## Picking one of the crystals of four elements by its transverse speed of sound

The goal is a transverse speed of sound of 4.2 km/s, within 0.1 km/s, among 9 crystals of four elements. The candidates are calculated one by one with SevenNet-l3i5 in SevenNet 0.13.0.

Below, each candidate is shown with its mean atomic mass, known beforehand.

| candidate | structure | mean atomic mass (u) |
|---|---|---|
| LaYBe2O5 | Cc | 36 |
| Al2Ga4PN5 | P1 | 36 |
| Ca2TiNbO6 | P4/mmm | 32 |
| Zn2Cd2SeS3 | P3m1 | 66 |
| TiV2MoN4 | P-3m1 | 38 |
| ZnHgAsBr | P3m1 | 105 |
| HfTi2SiO8 | Pmmm | 36 |
| Cd4SiGeO8 | P3m1 | 48 |
| Y3BiSe2O4 | Amm2 | 70 |

For crystals of four elements, earlier results suggest that the mean atomic mass and the transverse speed of sound mostly move in opposite directions, so those with a higher mean atomic mass tend to have a lower transverse speed of sound. This guides the choice. For TiV2MoN4, the first candidate, the calculation yields 3.2 km/s. Because the result is too low, we choose Ca2TiNbO6 next, whose mean atomic mass of 32 u is lower. Its value is 4.2 km/s. This is the crystal we were looking for, so the search ends here, after two runs.